Which of these 12 crystals of three elements has a band gap of 3.97 eV, within 0.20 eV? We calculate the band gap with SCAN in VASP 6.6.1, one candidate at a time. From earlier calculations we already know the formation energy of every candidate. These values are collected in the following table.

\begin{tabular}{lr}
\hline
candidate & formation energy (eV/atom) \\
\hline
V2MoO8 (Cmm2) & -2.3189 \\
MgZnTe2 (P-4m2) & -0.7126 \\
ZrTaSi2 (R-3m) & -0.3634 \\
TiMoSi2 (P-6m2) & -0.3365 \\
CoRuSi2 (P4/mmm) & -0.5403 \\
TiWSi4 (Amm2) & -0.1450 \\
NaYF4 (R-3m) & -3.9794 \\
LaScO3 (P3m1) & -3.7033 \\
NbVP2 (Imm2) & -0.9356 \\
CsLiSe (P4/nmm) & -1.3718 \\
ScAuSe2 (R-3m) & -1.1669 \\
RbLiSe (P4/nmm) & -1.3752 \\
\hline
\end{tabular}

Among crystals of three elements, a higher formation energy has mostly gone with a smaller band gap in earlier results. This tells us where to look first.

1. We start with RbLiSe. Its band gap is 2.95 eV.
2. Too low. We therefore choose V2MoO8, with a lower formation energy of -2.3189 eV/atom, and obtain 1.04 eV.
3. This is a reminder that formation energy is only a guide. The result for V2MoO8 went the wrong way, and the search goes on. To bring the result up, we pick a crystal with a lower formation energy, namely NaYF4 at -3.9794 eV/atom. The calculation gives 7.56 eV.
4. Too high. We therefore choose LaScO3, with a higher formation energy of -3.7033 eV/atom, and obtain 3.96 eV.

So this crystal fits the target within the tolerance, and we stop here.